Among 13 crystals that contain indium, I looked for a band gap of 0.95 eV to within 0.08 eV, calculating one candidate at a time with LAK in VASP. I used crystal structures that had already been relaxed with PBEsol.

Each candidate's mean atomic mass was available before the search:

```
candidate,structure,mean atomic mass (u)
K2InTlSe2O2,Pmm2,73
MnIn2SnTe4,I-42m,114
AlIn4As5,Cm,86
ZrIn,Pnma,103
InAu3Pd4,P-3m1,141
AlIn4As3P2,C2,77
Al3InN4,Pm-3m,31
AlIn2Sb3,I-4m2,104
GaInSb2,P-4m2,107
In2Ni3Pd3Sb2,Pmm2,97
GaInN2,Cmmm,53
GaInS2,Pmn2_1,62
InWO3,cubic perovskite,69
```

In earlier results for crystals that contain indium, a higher mean atomic mass is mostly paired with a smaller band gap. I used that pattern to decide which candidate to try.

The first candidate is GaInSb2, and its band gap comes out as 0.32 eV.

The result is below the target, so I picked AlIn4As5, whose mean atomic mass is lower at 86 u. It gives 1.00 eV.

This crystal fits the target of 0.95 eV, and I stopped there after two runs.